A crystal with a chosen minimum direct gap among films with (100) faces

The task is to find which of 9 films with (100) faces has a minimum direct gap of 5.7 eV, to within 0.1 eV. We work through the candidates one by one. The calculations use r2SCAN in the unnamed plane-wave code. We already have the mean nearest-neighbour distance for each candidate from earlier calculations. Here they are.

| candidate | crystal structure | film | mean nearest-neighbour distance (Å) |
|---|---|---|---|
| YSc2InN4(100) | I-4m2 | 9.3 Å | 2.222 |
| GeSn2C(100) | Pmn2_1 | 3.9 Å | 2.216 |
| HfSnO4(100) | Cmmm | 10.2 Å | 2.016 |
| NbAlO4(100) | P2_1 | 14.6 Å | 1.874 |
| KLaTi2O6(100) | I-42m | 10.9 Å | 1.994 |
| Ba2Cu2O3(100) | – | 13 Å, Ba at the surface | 1.980 |
| SiO2(100) | rutile | 6.4 Å | 1.719 |
| YNbO4(100) | P2_1 | 10.2 Å | 1.988 |
| SrAlGaSe4(100) | P4/nbm | 7.7 Å | 2.510 |

The choice was guided by earlier results for films with (100) faces. In that group, those with a larger mean nearest-neighbour distance mostly have a smaller minimum direct gap.

First we calculate GeSn2C(100). It gives 1.1 eV.

The result is below the target. The next candidate should have a smaller mean nearest-neighbour distance. We choose SiO2(100), at 1.719 Å. It gives 5.6 eV.

It meets the target within the tolerance. The search needed two runs to find this crystal.